Which of 14 crystals of space group P6_3mc has a volume per atom of 17.0 Å³, within 0.6 Å³? We calculate the volume per atom with r2SCAN+rVV10 in VASP, one candidate at a time. For every candidate, the mean atomic mass is already known. It is given in the following table.

| candidate | mean atomic mass (u) |
|---|---|
| MoSeS | 69 |
| TiS2 | 37 |
| ReTeS | 115 |
| SnSeS | 77 |
| InTeCl | 93 |
| MoTeS | 85 |
| TaGaC2 | 69 |
| WTeS | 114 |
| HfSiC2 | 58 |
| HfTeSe | 128 |
| HfS2 | 81 |
| ZrS2 | 52 |
| VBiC2 | 71 |
| TiTe2 | 101 |

Earlier results for crystals of space group P6_3mc show that those with a higher mean atomic mass mostly have a larger volume per atom. We use this to guide the choice of the next candidate.

First, we calculate MoTeS. The result is 21.4 Å³. The value lies above the target. We therefore choose a crystal with a lower mean atomic mass, namely HfSiC2 (58 u), which gives 13.0 Å³. Drawing a straight line through the previous two points, the target should be near a mean atomic mass of 71 u. The nearest remaining candidate is VBiC2, at 71 u, which gives 17.2 Å³. Since this is close enough to 17.0 Å³, we have found the crystal and stop here after three runs.